## A target volume per atom among crystals that contain magnesium

Among 12 crystals that contain magnesium I want to find one with a volume per atom of 33.37 Å³, within 0.70 Å³. The volume per atom is computed with PET-OMAD-S in UPET for one candidate after another.

What I have to start with is the mean atomic mass of each candidate, listed below.

```
candidate,mean atomic mass (u)
Mg3Ag2P2S (P4/mmm),47.83
CaMg3S4 (Pm-3m),30.15
MgNiH2 (P4/mmm),21.25
Na2MgSn (P6_3/mmc),47.25
Mg2PI (R-3m),51.62
MgAlSi (P4/nmm),26.46
BaMg2Bi2 (P-3m1),120.78
Na4MgAu (I422),52.21
Mg2SiO4 (Imma),20.10
MgCd4Ag5 (P4/mmm),101.33
NaMgSb (P4/nmm),56.35
Mg3ZnS4 (R-3m),33.32
```

Within crystals that contain magnesium, earlier results point to a trend: the mean atomic mass and the volume per atom mostly increase together. I choose the next candidate with this in mind.

The first candidate is CaMg3S4. It gives 18.78 Å³. Too low, then. I move to MgCd4Ag5, whose mean atomic mass is higher at 101.33 u, and get 17.99 Å³. This goes against the rule of thumb: MgCd4Ag5 takes me further from the target. So the mean atomic mass is not the whole story, and I keep going. Since the value lies below the target, I choose a crystal with a higher mean atomic mass. This is BaMg2Bi2 (120.78 u), which gives 33.38 Å³. This is near enough to 33.37 Å³, and I take this crystal as the one sought.